### Finding the strain along [001] under uniaxial stress that gives YScIn2N4 (Pmmm) a chosen mean nearest-neighbour distance

We want to know at which strain along [001] under uniaxial stress the mean nearest-neighbour distance of YScIn2N4 (Pmmm) comes to 2.3090 Å, allowing a deviation of 0.0008 Å. Calculations with PBEsol in VASP 6.6.1 give the answer. You may choose only among 0, +1, +2 and +3 %, since no other settings can be run.

A first calculation at 0 % yields 2.2993 Å. At this point the value is too low. It is known that stretching a crystal usually moves its atoms apart, so the search moves to +1 %. The result there is 2.3047 Å. From the last two runs, a linear estimate gives about +1.8 %. The run at +2 %, the nearest setting available, yields 2.3095 Å. This meets the tolerance, and the search finishes.